## Screening of films that contain indium for a target surface energy

This section searches 10 films that contain indium for a surface energy of 0.494 J/m² within 0.010 J/m², calculating one candidate at a time with PBEsol in VASP. Earlier calculations provide the mean nearest-neighbour distance for all candidates. These values are collected below.

```
candidate           crystal structure    film  mean nearest-neighbour distance (Å)
Al2Ga2InP5(100)                 I-4m2   3.9 Å                               2.3117
InN(110)                  zinc blende  10.6 Å                               2.1198
In3AsP2(11-20)                   P3m1   6.3 Å                               2.5473
GaIn2As3(100)                   I-4m2   6.3 Å                               2.5516
AlGaIn3As5(11-20)                 R3m   8.4 Å                               2.5145
InSe(001)                        Pnnm  10.3 Å                               2.5955
Hf2In2O7(010)                    C2/m   9.0 Å                               1.9802
Al2GaIn2As5(11-20)                R3m   8.3 Å                               2.4929
AlIn2SbAs2(010)                  Imm2   8.7 Å                               2.5944
Al3In2P5(100)                    Imm2   4.0 Å                               2.3390
```

For films that contain indium, previous calculations indicate that the surface energy is mostly lower where the mean nearest-neighbour distance is larger. The candidates are selected on this basis.

The search begins with In3AsP2(11-20). Its surface energy is 0.665 J/m². This is too high, so a crystal with a larger mean nearest-neighbour distance is taken next: InSe(001), with a mean nearest-neighbour distance of 2.5955 Å. It gives 0.493 J/m². This is the crystal that was looked for, and the search stops here.